At which shear strain between [001] and [110] does the mean nearest-neighbour distance of MgCu (CsCl type) reach 2.677 Å, within 0.001 Å? I answer this question with calculations using PBEsol in SIESTA 5.4.2. Calculations are available only at the following settings: 0, +0.75, +1.5 and +2.25 %.

A first calculation at 0 % yields 2.696 Å. I began at one end of the range of settings, and the result there was too high. All remaining candidates lie on the opposite side, so the second run uses +1.5 %. It gives 2.677 Å. This meets the target of 2.677 Å within the tolerance, which concludes the search.